Question for this entry: which of the 15 crystals that contain fluorine reaches a volume per atom of 20.70 Å³ (within 0.40 Å³)? Each candidate gets its own SCAN calculation in VASP. Candidates with their mean atomic mass, known in advance:

```
candidate,mean atomic mass (u)
InF3 (ReO3 type),43
BaSrF4 (P4/mmm),50
NbSeF2 (P4/mmm),52
La2HSe2F (P-6m2),76
InH2F (P4/mmm),34
Ag2PtF6 (P-3m1),58
KInF4 (I-4m2),38
KMgF3 (cubic perovskite),24
GaH2F (P4/mmm),23
AlH2F (P4/mmm),12
ScF3 (ReO3 type),25
NaYF4 (R-3m),31
CsMgF3 (cubic perovskite),43
Cs2PtF6 (P-3m1),64
KF (rock salt),29
```

I go by a trend among crystals that contain fluorine: a higher mean atomic mass usually comes with a larger volume per atom.

Candidate 1 is BaSrF4. Result: 17.81 Å³.

The result is below the target, so I picked Cs2PtF6, with a higher mean atomic mass of 64 u. Result: 18.29 Å³.

Below target. Next candidate: La2HSe2F, mean atomic mass 76 u, which is higher. It gives 20.45 Å³.

That matches 20.70 Å³ within tolerance, so I have my crystal.